Finding the biaxial strain in the (11-20) plane that gives AlN (wurtzite) a chosen density

Let us ask at what biaxial strain in the (11-20) plane the density of AlN (wurtzite) equals 3.487 g/cm³, allowing a tolerance of 0.010 g/cm³. The answer comes from calculations with rSCAN, made in VASP. Calculations are available only at the following settings: -4.5, -3, -1.5 and 0 %.

Starting at 0 %, we find 3.289 g/cm³. It helps here to recall that stretching a crystal usually lowers its density. The value obtained so far is too low, so the next run uses -1.5 %, on the side this indicates, and yields 3.357 g/cm³. Drawing a straight line through the last two results, we expect the target at about -4.4 %. The closest setting we can use is -4.5 %. It gives 3.482 g/cm³. The target of 3.487 g/cm³ is thus met within the tolerance, and the search ends.

The following table summarizes the runs just described, listed in the order in which they were made.

```
strain (%)  density (g/cm³)
0                     3.289
-1.5                  3.357
-4.5                  3.482
```